Runs with optB88-vdW in CP2K determine at which shear strain between [1-100] and [11-20] the mean nearest-neighbour distance of HfS2 (CdI2 type) equals 2.548 Å, within 0.001 Å. The search is limited to the settings 0, +1.12, +2.25 and +3.38 %.

At +3.38 %, the first calculation yields 2.533 Å. An extreme setting gives the first value, and that value is too low. The search therefore continues on the one remaining side with +2.25 %, which returns 2.538 Å. A straight line through the two latest results meets the target near 0.0 %, so the next run uses 0 % and returns 2.548 Å. That is within the tolerance, which ends the search after three runs.